The question is at which share of Si replaced by Sb the lattice parameter b of CaSi (Cmcm) equals 10.739 Å, to within 0.007 Å. It is answered by MACE-MPA-0 calculations carried out in MACE 0.3.16. Runs are available only at the following settings: 0, 6.25, 12.5 and 25 %.

The initial calculation at 25 % yields 10.866 Å. The first run used a setting at one end of the available range and gave a value above the target. Only settings on one side remain. The next run uses 12.5 % and gives 10.809 Å. The last step went in the right direction but not far enough. The next run is at 0 %, further on, and gives 10.735 Å. The result agrees with the target of 10.739 Å within the tolerance. The search is complete after three runs. Interpolating between the calculated points, 10.739 Å corresponds to a setting of about 0.68 %.